Searching crystals that contain barium for a crystal with a wanted effective hole mass

This search covers 12 crystals that contain barium and targets an effective hole mass of 0.724 mₑ within 0.080 mₑ. The effective hole mass is calculated for each candidate in turn, with PBE in Quantum ESPRESSO 7.5. Earlier calculations provide the following band gaps for the candidates.

```
candidate,band gap (eV)
BaMgC2O6 (R-3m),4.11
BaCu2PI (I4mm),0.30
Ba3ZnP2S (P4/mmm),0.39
BaIn2SbP (P6_3mc),0.40
BaSrLi8B4O12 (Cmmm),4.10
BaPbO2 (P4/mmm),0.75
BaSrZrSnO6 (Pmmm),3.17
Ba2SnO4 (Pbam),1.97
BaSr3Cl4F4 (I4mm),5.76
Ba3Mg2HgB3O9F3 (R3),2.73
BaTiSO2 (Pm),1.78
BaZnNF (P4/nmm),1.56
```

Since earlier results for crystals that contain barium mostly pair a larger band gap with a larger effective hole mass, we choose candidates accordingly.

Starting with BaSr3Cl4F4, we obtain an effective hole mass of 2.108 mₑ. The value is above the target. The next candidate should have a smaller band gap. BaSrZrSnO6 has 3.17 eV, and it gives 1.211 mₑ. Drawing a straight line through the latest two results gives a band gap of about 1.76 eV. We calculate BaTiSO2 (1.78 eV) and obtain 0.753 mₑ. With this result the crystal meets the target of 0.724 mₑ, and we stop after three runs.